At which pressure does the lattice parameter b of H4C8N (P-1) equal 8.0323 Å, within 0.0200 Å? r2SCAN+D3(BJ) calculations in the unnamed plane-wave code are used to answer this. Runs are available at 0, 2, 3 and 4 GPa and at no intermediate or further settings.

At 0 GPa, the first calculation gives 8.3027 Å. The result so far is too high. Since pressure usually shortens the lattice parameters, the next run used 3 GPa, which gave 7.9467 Å.

A linear estimate based on the last two runs gives 2.3 GPa. This is rounded to the nearest available setting, 2 GPa, which gives 8.0204 Å. This meets the target within the tolerance. The search stops here, with three runs made in total.